Searching crystals of space group R3m that contain phosphorus for a wanted basal-plane lattice thermal conductivity at 300 K

We looked for a crystal among 9 crystals of space group R3m that contain phosphorus whose basal-plane lattice thermal conductivity at 300 K is 18.0 W/(m K), with a tolerance of 0.7 W/(m K). Each candidate was calculated in turn with PET-OMAD-S in UPET.

For each candidate, the Debye temperature is known from previous calculations:

```
candidate    elastic Debye temperature (K)
Ga2In5P7                            309.15
AlGa2In2P5                          350.97
Ga3In2P5                            335.36
AlTlAsP                             259.17
Al3In2As2P3                         337.63
GaAlP2                              423.25
AlIn4P5                             312.89
AlGa3InP5                           379.77
Ga3In2As2P3                         305.41
```

Among crystals of space group R3m that contain phosphorus, earlier results show that a higher basal-plane lattice thermal conductivity at 300 K is mostly found where the Debye temperature is higher. This guided our choice. First we calculated AlGa2In2P5: 31.1 W/(m K). This is higher than we want, so we went to Ga3In2As2P3, whose Debye temperature of 305.41 K is lower. We get 18.2 W/(m K). So this is the crystal we were looking for.